The question is which of 12 crystals that contain sulfur has a band gap of 1.4 eV to within 0.1 eV. The band gap is obtained candidate by candidate from DD-r2SCANH calculations in the unnamed plane-wave code. The geometries were taken from an earlier relaxation with r2SCAN+D3(BJ), a method different from the one used here. The following list gives the known mean atomic mass for all candidates.

| candidate | mean atomic mass (u) |
|---|---|
| ZrTiSe3S3 (Pm) | 59.0 |
| ZrTiS6 (Pm) | 41.4 |
| SiS2 (Ibam) | 30.7 |
| HfTiS6 (Pm) | 52.3 |
| GaInS3 (Cmc2_1) | 56.1 |
| H2C7S6 (P-1) | 18.6 |
| MoS2 (P6_3/mmc) | 53.4 |
| MoSeS (P-3m1) | 69.0 |
| H9C12S2NO (P2_1/c) | 9.9 |
| MoSeS (P-6m2) | 69.0 |
| H10C14SNO (P2_1/c) | 8.9 |
| SiTeS (Ima2) | 62.6 |

For crystals that contain sulfur, earlier results indicate that the mean atomic mass and the band gap mostly move in opposite directions, with a higher mean atomic mass going with a smaller band gap. We let this guide the search.

1. The first candidate is H2C7S6, whose band gap comes out at 2.7 eV.
2. Since the result is above the target, we turn to a crystal with a higher mean atomic mass, namely ZrTiS6 (41.4 u). It gives 1.6 eV.
3. Taking the last two results as points on a straight line places the target at a mean atomic mass near 45.5 u. With 52.3 u, HfTiS6 is the nearest remaining candidate. It gives 1.6 eV.
4. That is too high, so the next candidate should have a higher mean atomic mass: GaInS3, with 56.1 u, which gives 3.3 eV.
5. This goes against the rule of thumb, since GaInS3 lands further from the target. Other things than the mean atomic mass matter too, and the search carries on. Since the result is above the target, we turn to a crystal with a higher mean atomic mass, namely MoSeS (P-3m1) (69.0 u). It gives 0.9 eV.
6. The value is too low. A lower mean atomic mass should help, so we take ZrTiSe3S3, whose mean atomic mass is 59.0 u, and obtain 1.3 eV.

This is the crystal we were looking for, so the search ends here after six runs.